Finding the right pressure for a chosen mean nearest-neighbour distance in Ba2ZrHfTe6 (P-3m1)

We want the pressure at which Ba2ZrHfTe6 (P-3m1) has a mean nearest-neighbour distance of 3.0529 Å, to within 0.0020 Å, and we find it with PET-OMat-S calculations in UPET. The possible settings are 0, 1, 2 and 3 GPa. Runs at other values are not an option.

The search opens at 0 GPa, with a result of 3.0783 Å. With the current value too high, we can use a simple physical fact. Pressure usually brings the atoms closer together. Following this, the search moves to 2 GPa and obtains 3.0542 Å. That is within the tolerance, so the search ends here after two runs.